The question was at which pressure the density of NbAl2 (I4/mmm) reaches 5.30 g/cm³, within 0.02 g/cm³. It was answered by calculations with PBEsol in VASP. Calculations are restricted to the settings 0, 3, 6 and 9 GPa, and no others can be run.

A value of 5.04 g/cm³ was obtained from the first run, at 0 GPa. So far the value is too low. The next setting, 6 GPa, was picked on the side indicated by the fact that pressure raises the density, and it gave 5.26 g/cm³. Going further in the same direction, a run at 9 GPa was made, giving 5.36 g/cm³. No setting was found that meets the tolerance. The target of 5.30 g/cm³ lies between the results for the neighbouring settings 6 GPa and 9 GPa, but neither is close enough. The closest is 6 GPa, with 5.26 g/cm³. A straight line between the two results reaches the target at about 7.2 GPa.